Which of the crystals that contain aluminium has the required shear modulus

Exercise: which of 9 crystals that contain aluminium has a shear modulus of 90 GPa, within 2 GPa? The shear modulus is calculated one candidate at a time with MACE-MPA-0+D3(BJ) in MACE 0.3.16. The table lists the formation energy of every candidate, taken from earlier calculations.

| candidate | formation energy (eV/atom) |
|---|---|
| Al4AsN3 (P-43m) | -0.8688 |
| Al4Ga2SbAs3P2 (P1) | -0.3776 |
| Al5GaAs4P2 (Cm) | -0.4549 |
| LuYAl2O6 (Imm2) | -3.5660 |
| Al2GaIn2As5 (Cm) | -0.2899 |
| AlGaInP3 (C222) | -0.3730 |
| Al4Ga2Sb3AsP2 (P1) | -0.2666 |
| Al3SbAs2 (Imm2) | -0.2949 |
| Al2AsCNO (R-3m) | -0.7601 |

Among crystals that contain aluminium, a higher formation energy mostly goes with a lower shear modulus, according to earlier results. The search uses this rule.

Start with AlGaInP3. The result is 39 GPa. This is too low, so a crystal with a lower formation energy is tried next: LuYAl2O6, whose formation energy is -3.5660 eV/atom. It gives 89 GPa. Since this agrees with the target 90 GPa, the crystal sought has been found.